This protocol describes a search through 11 crystals of three elements for a minimum direct gap of 2.6 eV, within 0.1 eV. The candidates are calculated one by one with GPAW 26.7.0 at the PW91 level. The crystal structures had been relaxed with LDA before these calculations.

The following table gives the known mean atomic mass of the candidates.

\begin{tabular}{lr}
\hline
candidate & mean atomic mass (u) \\
\hline
LaScO3 (P3m1) & 46 \\
GeSnTe2 (Cm) & 112 \\
Sr2CaF6 (P-3m1) & 37 \\
Li8SnO6 (P6\_3cm) & 18 \\
ScAlN2 (R-3m) & 25 \\
ZnSnO3 (C2/m) & 46 \\
SiSe2O6 (P2\_1/c) & 31 \\
CdPbSe2 (P3m1) & 119 \\
Zr2SiN4 (Pm) & 38 \\
Ga3AsP2 (P3m1) & 58 \\
GaIn2P3 (Imm2) & 65 \\
\hline
\end{tabular}

Earlier results for crystals of three elements show that those with a higher mean atomic mass mostly have a smaller minimum direct gap. This guides the choice of the next candidate.

For GaIn2P3, the first candidate, the minimum direct gap is 1.1 eV. Since we are below the target, we move to a lower mean atomic mass. Zr2SiN4, at 38 u, gives 2.1 eV. A straight line through the two latest points gives a mean atomic mass of about 24 u. The nearest candidate left is ScAlN2 (25 u), which gives 2.6 eV. This crystal is therefore the one we were looking for, and the search ends after three runs.